The aim is to find, among 11 films with (010) faces, a crystal whose ionisation energy is 5.67 eV to within 0.10 eV. Candidates were calculated one after another using PBEsol in VASP 6.6.1. The table below gives, for each candidate, the mean nearest-neighbour distance obtained in earlier calculations.

```
candidate         crystal structure                   film  mean nearest-neighbour distance (Å)
InAlN2(010)                  Pmc2_1                 17.3 Å                               1.9462
BeCd4Te3Se2(010)                 Cm                  4.3 Å                               2.4872
LaYO3(010)                   P2_1/m                  3.8 Å                               2.1742
Ga5Sb4As(010)                    Cm                  8.5 Å                               2.5611
Cd2Pb3Se5(010)                 C2/m                  9.0 Å                               2.8125
Li2ZnGeO4(010)                 C2/m                  7.3 Å                               1.8962
GaIn3As2P2(010)                  Cm                  4.2 Å                               2.4333
Cs2Te(010)                     Pnma                  8.6 Å                               3.6061
SiGeO4(010)                  P2_1/c                  8.6 Å                               1.7675
HfSnO4(010)                       –  7 Å, O at the surface                               1.9995
Al2CdSnSb4(010)                  Cm                  4.5 Å                               2.6683
```

In earlier results for films with (010) faces, crystals with a larger mean nearest-neighbour distance have mostly shown a lower ionisation energy. This observation is used to choose among the candidates.

The search begins with Al2CdSnSb4(010), which gives 4.98 eV. As the result falls short of the target, the search moves to a smaller mean nearest-neighbour distance. The next candidate, BeCd4Te3Se2(010) (2.4872 Å), yields 5.61 eV. The result falls within the tolerance, so this crystal is the one that was looked for, and the search ends after two runs.